Calculations with rigid-ion Morse in LAMMPS are used to find which of 13 crystals of space group P4/mmm has an elastic constant C13 of 88 GPa, within 2 GPa. They are made for one candidate at a time.

Previous calculations provide the mean nearest-neighbour distance for all candidates. They are shown in the table that follows.

| candidate | mean nearest-neighbour distance (Å) |
|---|---|
| Ba2GeSnO6 | 2.129 |
| Ca2TiSnO6 | 2.098 |
| Sr2ZrSnO6 | 2.214 |
| Ca2ZrTiO6 | 2.114 |
| Ca2TiSiO6 | 1.993 |
| BaCaSn2O6 | 2.191 |
| Ba2ZrTiO6 | 2.178 |
| Ba2TiSnO6 | 2.173 |
| Sr2TiSnO6 | 2.137 |
| SrCaZr2O6 | 2.239 |
| Nd2TiZnO6 | 2.064 |
| Sr3Ti2SnO9 | 2.129 |
| Sr2ZrTiO6 | 2.147 |

In earlier results for crystals of space group P4/mmm, the crystals whose mean nearest-neighbour distance is larger mostly have an elastic constant C13 that is lower. This trend guides the choice.

The first candidate is Sr2ZrSnO6, whose elastic constant C13 comes out as 80 GPa. Since the value is too low, the next candidate is BaCaSn2O6, with a smaller mean nearest-neighbour distance of 2.191 Å. Its result is 89 GPa. This crystal is therefore the one we were looking for.